**Screening of crystals that contain lithium for a set elastic constant C12**

This search looks among 11 crystals that contain lithium for an elastic constant C12 of 44.4 GPa, within 3.0 GPa, calculating one candidate at a time with MACE-MPA-0 in MACE. Values of the volume per atom from earlier calculations are collected below for all candidates.

| candidate | volume per atom (Å³) |
|---|---|
| Li2PtOsO6 (R-3) | 10.28 |
| Li2CdSiSe4 (I-4) | 25.04 |
| NaLi2CuO2 (I4mm) | 12.11 |
| LiInAsCl (R3m) | 26.72 |
| LiGaO2 (P4/mmm) | 8.67 |
| LiTa2AgSe6 (R3) | 22.88 |
| LiPt (CsCl type) | 12.85 |
| Li2ReMoO6 (R-3) | 11.00 |
| Na3LiNb4N8 (R-3m) | 12.03 |
| LiGaSe2 (I-42d) | 24.19 |
| Li4ZnRh2Pb (R3m) | 15.15 |

The choice is guided by earlier results for crystals that contain lithium: those with a larger volume per atom mostly have a lower elastic constant C12. The first candidate is Li2ReMoO6, with an elastic constant C12 of 80.6 GPa. Since the result is too high, LiTa2AgSe6 is chosen for its larger volume per atom (22.88 Å³). It gives 45.2 GPa. The search is complete, since this crystal's result is within the tolerance.